### Selection of a crystal by electron affinity from films with (11-20) faces that contain phosphorus

The question is which of 11 films with (11-20) faces that contain phosphorus has an electron affinity of 4.434 eV, within 0.040 eV. The electron affinity is calculated with PBEsol in VASP 6.6.1, one candidate at a time. The candidates and their band gap, as known from earlier calculations, are set out below.

| candidate | crystal structure | film | band gap (eV) |
|---|---|---|---|
| GaInAsP(11-20) | – | 8 Å, As at the surface | 1.413 |
| Ga2In3As3P2(11-20) | R3m | 6.2 Å | 0.366 |
| AlBP2(11-20) | P3m1 | 3.5 Å | 1.131 |
| Al4Ga2Sb3P3(11-20) | – | 9 Å, P at the surface | 0.601 |
| Ga4SbAsP2(11-20) | R3m | 10.0 Å | 0.570 |
| CaZn2P2(11-20) | P-3m1 | 8.0 Å | 1.226 |
| Al5As4P(11-20) | R3m | 8.0 Å | 1.084 |
| AlInSbP(11-20) | R3m | 4.2 Å | 1.638 |
| CdSiP2(11-20) | – | 8 Å, P at the surface | 0.501 |
| Al2GaInP4(11-20) | R3m | 9.8 Å | 0.953 |
| Al4GaSb4P(11-20) | R3m | 8.5 Å | 0.691 |

The choice was guided by earlier results for films with (11-20) faces that contain phosphorus, in which a larger band gap usually accompanied a smaller electron affinity.

Starting with CaZn2P2(11-20), the calculation gives an electron affinity of 2.995 eV.

The value being too low, the search turns to CdSiP2(11-20), which has a smaller band gap (0.501 eV). Its calculated value is 4.667 eV.

From the last two results, a linear estimate points to a band gap of about 0.602 eV. Among the crystals not yet calculated, Al4Ga2Sb3P3(11-20) lies nearest, at 0.601 eV, and gives 4.437 eV.

Its result meets the target of 4.434 eV within the tolerance, which identifies it as the crystal sought.